## Tuning the density of Ga (R-3m) through the biaxial strain in the (0001) plane

The aim of this part of the work was to locate the biaxial strain in the (0001) plane for which the density of Ga (R-3m) equals 5.473 g/cm³ within a tolerance of 0.009 g/cm³. The calculations were carried out with r2SCAN in GPAW 26.7.0. Since runs are possible only at -2.25, -1.5, -0.75 and 0 %, the answer is restricted to these values.

At 0 %, the initial run gives 5.287 g/cm³.
It is known that stretching a crystal usually lowers its density. As the current result was too low, this pointed to −1.5 % as the next setting, and the run there gave 5.411 g/cm³.
Drawing a straight line through the last two points suggests that the target is reached at roughly −2.25 %. At the nearest available setting, −2.25 %, the calculation yields 5.471 g/cm³.
This value lies within the tolerance, so the search was complete after three runs.